Search among crystals that contain bromine for a target density

This section describes a search among 12 crystals that contain bromine for a density of 3.847 g/cm³, with a tolerance of 0.200 g/cm³. Calculations are performed with PBE in VASP, one candidate at a time.

The following table gives the known mean atomic mass of every candidate.

| candidate | mean atomic mass (u) |
|---|---|
| Nb2Br (Fddd) | 88.6 |
| SnBrCl3 (C2) | 61.0 |
| BaBr (WC type) | 108.6 |
| GeBiBr5 (P4/mmm) | 97.3 |
| LiBBr4 (P4/mmm) | 56.2 |
| Mg2Br3 (P1) | 57.7 |
| Nb2Br (P4/mmm) | 88.6 |
| ErTl3Br (P4/mmm) | 172.1 |
| BaCaBr4 (P4/mmm) | 82.8 |
| TiBr3 (P6_3/mcm) | 71.9 |
| SbBr (P6/mmm) | 100.8 |
| La3Si2Br (P6/mmm) | 92.1 |

Candidates are selected using a trend found in earlier results for crystals that contain bromine: those with a higher mean atomic mass mostly have a higher density.

The first candidate is Nb2Br (Fddd), for which a density of 7.421 g/cm³ is obtained. This result is above the target, so a crystal with a lower mean atomic mass is taken next: LiBBr4, whose mean atomic mass is 56.2 u. It gives 2.813 g/cm³. From the last two results, a linear estimate points to a mean atomic mass of roughly 63.5 u. Among those left, SnBrCl3 is closest with 61.0 u. It returns 3.472 g/cm³. The last result falls short of the target. A candidate with a higher mean atomic mass is therefore calculated: TiBr3 (71.9 u), which yields 3.764 g/cm³. The target is thereby met within the tolerance, and this crystal is taken as the one looked for.